The biaxial strain in the (10-10) plane at which Ru (hcp) reaches a target density

The aim is to find the biaxial strain in the (10-10) plane at which the density of Ru (hcp) reaches 12.67 g/cm³, to within 0.03 g/cm³. The density is calculated with r2SCAN in GPAW 26.7.0. Calculations are available only at the following settings: -1.5, -0.75, 0, +0.75 and +1.5 %.

At +1.5 %, the first run yields 12.13 g/cm³. As the result to date is too low, and because stretching a crystal usually lowers its density, the search moves to 0 %. This gives 12.39 g/cm³.

On a straight line through the two latest runs, the target falls at about -1.62 %. At -1.5 %, the nearest setting, the value is 12.65 g/cm³. As this falls within the tolerance, the search is complete.